### Searching among films with (0001) faces for a set value of surface energy

We look for a crystal among 12 films with (0001) faces whose surface energy is 2.0 J/m², to within 0.1 J/m². Each candidate is calculated in turn, using EAM in LAMMPS.

For each candidate, the mean nearest-neighbour distance is already available from earlier calculations. These values are collected in the following table.

```
candidate	crystal structure	film	mean nearest-neighbour distance (Å)
Al(0001)	P6_3/mmc	16.6 Å	2.8310
Ag3Au(0001)	P6_3/mmc	11.8 Å	2.8275
Cu(0001)	hcp	4.2 Å	2.5077
Au(0001)	P6_3/mmc	16.7 Å	2.8363
Ru(0001)	hcp	8.6 Å	2.6596
Zr2Ta3(0001)	R-3m	4.9 Å	2.7771
Ti(0001)	hcp	4.6 Å	2.8966
Fe3Co2(0001)	R-3m	4.1 Å	2.3649
Ag3Au2(0001)	R-3m	11.8 Å	2.8508
Pb(0001)	hcp	11.7 Å	3.4370
W3Mo(0001)	R-3m	4.6 Å	2.6243
Fe3Ni2(0001)	R-3m	12.3 Å	2.4300
```

Earlier results for films with (0001) faces show that those with a larger mean nearest-neighbour distance mostly have a lower surface energy. This trend guides the choice of candidates.

We start with Ru(0001). The calculation gives 3.0 J/m². Too high, so we move to a larger mean nearest-neighbour distance. The candidate is Ag3Au2(0001), at 2.8508 Å. The calculation yields 0.8 J/m². A straight line through the last two results puts the target at a mean nearest-neighbour distance of about 2.7465 Å. Of the crystals left, Zr2Ta3(0001) comes nearest with 2.7771 Å, and it gives 1.9 J/m². The tolerance is met by this crystal. The search took three runs in total.